## Which of the crystals of four elements has the wanted elastic constant C11

Search over 11 crystals of four elements for an elastic constant C11 of 59.72 GPa, within 10.00 GPa. Method: SevenNet-0. Program: SevenNet. One candidate per run.

Earlier calculations give the volume per atom of each candidate:

| candidate | structure | volume per atom (Å³) |
|---|---|---|
| Sc2AlGaO6 | R3 | 10.541 |
| Ta2NbVC2 | P3m1 | 13.526 |
| Mg2ZnCd2Te5 | R3m | 34.190 |
| FeNi3Pd3Pt | P-4m2 | 13.435 |
| LuSc2AlO6 | P-6m2 | 12.132 |
| LaCeCd3Pb3 | P-4m2 | 28.122 |
| Ba4ZnCdSn2 | R-3m | 37.988 |
| YScAlN3 | P3m1 | 11.603 |
| Y2AlInO6 | R3 | 12.484 |
| Na2LiFeF6 | P-3m1 | 13.829 |
| ZrHfPb2O6 | R3m | 14.956 |

For crystals of four elements, earlier results indicate that the elastic constant C11 is mostly lower where the volume per atom is larger. The search uses this to decide which candidate to try. Run 1 is LuSc2AlO6. Its elastic constant C11 comes out as 247.50 GPa. Too high. Next is a crystal with a larger volume per atom, LaCeCd3Pb3 at 28.122 Å³. Result: 65.74 GPa. This is the crystal searched for. The search ends.